Using SIESTA at the WC level, we search for the strain along [100] under uniaxial stress that brings the transverse strain of MgCu2 (I4/mmm) to −1.355 % within 0.100 %. We considered exclusively the values -3, -1.5, +1.5 and +3 %.

A first calculation at −1.5 % returns 0.743 %.

At this stage the result is too high. It is known that a crystal that is stretched in one direction usually shrinks across it. The search therefore moves to +1.5 %, which yields −0.726 %.

Following a straight line through the latest pair of runs points to roughly +2.8 %. The calculation at +3 % returns −1.362 %.

Since this matches the target of −1.355 % within the tolerance, no further runs are needed.

Below, the runs appear in the order in which they were made.

```
strain (%)	transverse strain (%)
-1.5	0.743
1.5	-0.726
3	-1.362
```